# Screening films that contain aluminium for a given electron affinity

Which of 15 films that contain aluminium has an electron affinity of 3.29 eV, within 0.10 eV? The electron affinity is calculated with HSE06@PBE in GPAW 26.7.0, one candidate at a time. The structures used here had earlier been relaxed with PBEsol.

The following values of band gap for the candidates come from earlier calculations.

| candidate | crystal structure | film | band gap (eV) |
|---|---|---|---|
| Al2GaAs3(100) | I-4m2 | 10.0 Å | 1.375 |
| Al2InAs3(100) | I-4m2 | 6.2 Å | 0.787 |
| Na3AlGeSe(010) | Ima2 | 20.6 Å | 0.946 |
| AlGa4As5(100) | Imm2 | 4.0 Å | 2.265 |
| Al5Ga3In2N10(11-20) | – | 8 Å, In at the surface | 2.461 |
| AlHO2(001) | Pa-3 | 4.8 Å | 6.012 |
| AlGaSbP(11-20) | – | 8 Å, Sb at the surface | 0.664 |
| GaAl3N4(11-20) | P3m1 | 4.7 Å | 3.044 |
| NaLiAl2O4(010) | C2/m | 5.7 Å | 5.202 |
| Al2BAs3(11-20) | P3m1 | 7.6 Å | 1.468 |
| GaAlAs2(11-20) | R3m | 12.1 Å | 1.550 |
| AlIn2P3(010) | Imm2 | 6.1 Å | 1.240 |
| AlP(11-20) | wurtzite | 11.6 Å | 2.557 |
| Al2GaAs2P(11-20) | P3m1 | 5.9 Å | 0.956 |
| InAlN2(11-20) | R3m | 9.9 Å | 1.963 |

Within films that contain aluminium, band gap and electron affinity mostly move in opposite directions in earlier results, with a larger band gap giving a smaller electron affinity. This guides which candidate comes next.

The first calculation, for Al2GaAs3(100), gives 4.21 eV.

The result is too high. Next is GaAl3N4(11-20), whose band gap is larger at 3.044 eV, and it gives 3.23 eV.

This crystal is the one that was looked for, so the search ends here.